I wanted to find, among 14 films with (11-20) faces, one with an ionisation energy of 7.32 eV give or take 0.20 eV. Each candidate was calculated in turn with PBE+D3(BJ) in Quantum ESPRESSO 7.5. The structures were relaxed beforehand with PBE, not with the method used for these values. For each candidate, the band gap is known from earlier calculations and is shown below.

```json
[
  {"candidate": "Al2O3(11-20)", "crystal structure": "R-3", "film": "9.7 Å", "band gap (eV)": 3.7},
  {"candidate": "Al5As3P2(11-20)", "crystal structure": "R3m", "film": "8.0 Å", "band gap (eV)": 1.2},
  {"candidate": "GaInAsN(11-20)", "crystal structure": "–", "film": "8 Å, As at the surface", "band gap (eV)": 0.5},
  {"candidate": "CsLaNF(11-20)", "crystal structure": "R3m", "film": "7.7 Å", "band gap (eV)": 0.7},
  {"candidate": "Al3As2P(11-20)", "crystal structure": "P3m1", "film": "8.0 Å", "band gap (eV)": 1.2},
  {"candidate": "ZnSnN2(11-20)", "crystal structure": "R3m", "film": "6.8 Å", "band gap (eV)": 0.3},
  {"candidate": "Hg3TeSeS(11-20)", "crystal structure": "P3m1", "film": "8.9 Å", "band gap (eV)": 0.7},
  {"candidate": "Al2Ga2BiSbP2(11-20)", "crystal structure": "–", "film": "8 Å, Bi at the surface", "band gap (eV)": 1.1},
  {"candidate": "Cs2O(11-20)", "crystal structure": "–", "film": "8 Å, Cs at the surface", "band gap (eV)": 0.6},
  {"candidate": "Al2Ga2SbP2N(11-20)", "crystal structure": "–", "film": "8 Å, N at the surface", "band gap (eV)": 1.3},
  {"candidate": "Zn2TeSe(11-20)", "crystal structure": "P3m1", "film": "4.2 Å", "band gap (eV)": 2.7},
  {"candidate": "RbClO3(11-20)", "crystal structure": "R3m", "film": "12.1 Å", "band gap (eV)": 5.2},
  {"candidate": "AlGaPN(11-20)", "crystal structure": "P3m1", "film": "7.0 Å", "band gap (eV)": 1.5},
  {"candidate": "CdTe(11-20)", "crystal structure": "wurtzite", "film": "7.0 Å", "band gap (eV)": 1.8}
]
```

In earlier results for films with (11-20) faces, the ones with a larger band gap mostly had a higher ionisation energy, which is what I used here.

The first candidate is CdTe(11-20), and its ionisation energy comes out as 5.48 eV. The value is too low, so Al2O3(11-20) is tried next for its larger band gap of 3.7 eV. It gives 7.35 eV. So this is the crystal I was looking for.